Using MACE 0.3.16 with MACE-MPA-0, we locate the biaxial strain in the (001) plane at which Ge6Te3Se2S (C2) reaches a strain normal to the plane of 0.684 % to within 0.090 %. The available settings are limited to -1, -0.5, +0.5 and +1 %.

The first run, at +1 %, gives −0.943 %. So far the result is too low. From physics, a crystal that is stretched in a plane usually gets thinner across it. This points to −0.5 %, and the run gives 0.477 %. A further step in the same direction, to −1 %, gives 0.951 %. No setting meets the tolerance. The target of 0.684 % lies between the results for −1 % and −0.5 %, which are neighbouring settings, but neither result falls within the tolerance. The closer of the two is −0.5 %, with 0.477 %. A linear interpolation between the two results reaches the target at about −0.72 %.

The table below lists all runs described above in the order in which we performed them.

```
strain (%)	normal strain (%)
1	-0.943
-0.5	0.477
-1	0.951
```